**Fe7Co4Ni3 (P4/mmm): the pressure needed for a target lattice parameter a**

Calculations with PBEsol in the unnamed code determine at which pressure the lattice parameter a of Fe7Co4Ni3 (P4/mmm) reaches 2.8211 Å, to within 0.0030 Å. No setting other than 0, 4, 8 and 16 GPa can be run.

At 0 GPa, the first run yields 2.8540 Å.

The value so far is too high. Since pressure usually shortens the lattice parameters, the next run uses 8 GPa, which gives 2.8224 Å. The result lies close enough to 2.8211 Å, within the tolerance, and the search is complete.